### What biaxial strain in the (111) plane brings CdS (zinc blende) to the wanted bulk modulus

The task is to find the biaxial strain in the (111) plane at which CdS (zinc blende) has a bulk modulus of 55.1 GPa, to within 0.5 GPa. The bulk modulus is calculated with PBEsol in Quantum ESPRESSO 7.5. We are restricted to runs at -1, 0, +1 and +2 %.

We start at 0 %. The result is 61.5 GPa. Since the result is too high and one point alone does not give a direction, a second run follows at +2 %. The result is 54.9 GPa. Since this value lies within the tolerance, no further run is needed. Interpolated between the runs, the value would equal 55.1 GPa at about +1.94 %.